The task is to find the pressure that brings the mean nearest-neighbour distance of Nb2VN3 (P-3m1) to 2.1232 Å, within 0.0006 Å. Each run is a calculation with PBEsol in VASP 6.6.1. Runs are possible only at the settings 0, 1.5, 3 and 6 GPa.

At 0 GPa, the calculation gives 2.1264 Å. Physics helps here: pressure usually brings the atoms closer together. The current value is too high. So we move to 3 GPa. Its result is 2.1199 Å.

A straight line through the last two runs reaches the target at about 1.5 GPa. The nearest available setting is 1.5 GPa. It gives 2.1231 Å. That is close enough to 2.1232 Å. No further run is needed.

All runs from this exercise are collected in the following table. The order is the order of calculation.

| pressure (GPa) | mean nearest-neighbour distance (Å) |
|---|---|
| 0 | 2.1264 |
| 3 | 2.1199 |
| 1.5 | 2.1231 |